### Screening crystals of three elements for a target minimum direct gap

Among 10 crystals of three elements, we look for a minimum direct gap of 2.778 eV, allowing 0.100 eV. Candidates are calculated one after another with LDA in GPAW. The crystal structures were relaxed beforehand with r2SCAN. The mean atomic mass is already known for each candidate and is listed below.

```
candidate,mean atomic mass (u)
Al2SiO5 (Cmcm),20.26
CdTiO3 (Pmc2_1),41.65
ScAgSe2 (P2_12_12_1),77.69
ScGaN2 (R-3m),35.67
HfGeO4 (Cmmm),52.52
Sr2SeS (R-3m),71.57
RbS3Cl (R3m),43.42
MgZnO2 (I4_1/amd),30.42
SiGeO4 (P312),27.45
Sc2Ti2O7 (Fd-3m),27.06
```

We are guided by a trend from earlier results for crystals of three elements: a higher mean atomic mass mostly comes with a smaller minimum direct gap.

1. The first result, for RbS3Cl, is 1.586 eV.
2. The result is below the target. Next is SiGeO4, with a lower mean atomic mass of 27.45 u, giving 4.302 eV.
3. The last two results point, on a straight line, to a mean atomic mass of about 36.41 u. The nearest remaining crystal is ScGaN2, with 35.67 u, giving 2.724 eV.

This crystal fits the search, and no further candidates need to be checked.